Calculations with r2SCAN in VASP determine which biaxial strain in the (100) plane brings the density of states near the Fermi level of Ni3IrSi2Ge2 (Pm) to 0.31 states/eV per atom, within 0.01 states/eV per atom. Structural relaxation was done in advance, with PBEsol. For this search, runs are limited to 0, +1.5, +3 and +4.5 %.

The first run, at 0 %, gives 0.26 states/eV per atom. The first run used the outermost setting and gave a value that is too low. Only settings on one side remain, so the next run uses +1.5 %. It gives 0.28 states/eV per atom. The last step moved the value in the right direction but not far enough. The next run goes further, to +3 %, and gives 0.31 states/eV per atom. This meets the target of 0.31 states/eV per atom within the tolerance, and the search is complete after three runs.